### Biaxial strain in the (100) plane as a route to a target density in B3As2P (Imm2)

The biaxial strain in the (100) plane is varied until the density of B3As2P (Imm2) comes to 4.280 g/cm³, within 0.009 g/cm³. The runs use rev-vdW-DF2 in CP2K. The available settings are 0, +0.8, +1.6 and +2.4 %, and no others can be run.

Starting at 0 %, the calculation gives 4.471 g/cm³. So far the result is too high. It is known that stretching a crystal usually lowers its density. This points to +0.8 % as the next setting, which gives 4.409 g/cm³.

Drawing a straight line through the last two results puts the target near +2.46 %. The next run is at +2.4 %, the nearest setting available, and gives 4.286 g/cm³. That lies within the tolerance around the target of 4.280 g/cm³. The search stops here.

Below is a summary of all the runs, kept in the order in which they were done.

```
strain (%)  density (g/cm³)
0                     4.471
0.8                   4.409
2.4                   4.286
```